Searching crystals of three elements for a crystal with a target volume per atom

This search looks through 12 crystals of three elements for a volume per atom of 25.99 Å³, within 0.90 Å³. I ran MACE-MPA-0+D3(BJ) calculations in MACE for one candidate after another.

For every candidate, the mean atomic mass was known beforehand. It is listed below.

```
candidate  structure  mean atomic mass (u)
MgIn2Se4       I-42d                  81.4
VCu3O4         I-42m                  38.2
TaAsO4          Pnna                  53.3
LaAlS3          R-3c                  52.4
CaZn3O4        I-42m                  37.5
Ge3SnO7           C2                  40.8
Y2CdSe4       spinel                  86.6
Sb4Te3S3      P2_1/m                  96.6
Hf2SiN4        I-42d                  63.0
ZnHg4Te5        Imm2                 150.6
Ti2CO6            C2                  22.6
Cs2SeBr6       Fm-3m                  91.6
```

Earlier results for crystals of three elements show that those with a higher mean atomic mass mostly have a larger volume per atom. I use this to guide the choice.

1. I started with Sb4Te3S3 and obtained 28.78 Å³.
2. Since the value exceeds the target, I took Y2CdSe4, whose mean atomic mass is lower at 86.6 u. The result was 28.68 Å³.
3. The result is above the target. Next came Hf2SiN4, with a lower mean atomic mass of 63.0 u, which gave 12.09 Å³.
4. From a straight line through the last two results, the target lies at a mean atomic mass of about 82.8 u. The run for MgIn2Se4, the nearest remaining candidate at 81.4 u, gave 25.81 Å³.

This crystal is the one I was looking for.